### The volume per atom of AlB5N6 (Amm2) as a function of pressure

The question taken up next concerns AlB5N6 (Amm2): which pressure gives it a volume per atom of 9.3 Å³, to within 0.1 Å³? It is settled by calculations with rev-vdW-DF2 in VASP. Calculations are available at 0, 2, 4 and 8 GPa and at no other settings.

At 4 GPa, the starting point, the result is 9.0 Å³.

With the current result too low, the next step follows from the fact that pressure lowers the volume per atom. That step is 2 GPa, and its value is 9.3 Å³. The search ends here. At 2 GPa the value is 9.3 Å³, close enough to 9.3 Å³, and two runs were made in all.